For CdCoO2 (R-3m), the biaxial strain in the (0001) plane giving a mean nearest-neighbour distance of 2.180 Å within 0.001 Å is sought by calculation (PBEsol, GPAW 26.7.0). The calculations can be done at 0, +1.2, +2.4 and +3.6 % and at no other settings.

First run at 0 %: 2.173 Å. So far the value is too low. The next run uses +2.4 %, chosen because stretching a crystal usually moves its atoms apart. It gives 2.186 Å.

The last two runs, joined by a straight line, put the target near +1.3 %. At +1.2 %, the nearest setting, the result is 2.180 Å. That meets the target 2.180 Å within tolerance. Search stopped after three runs.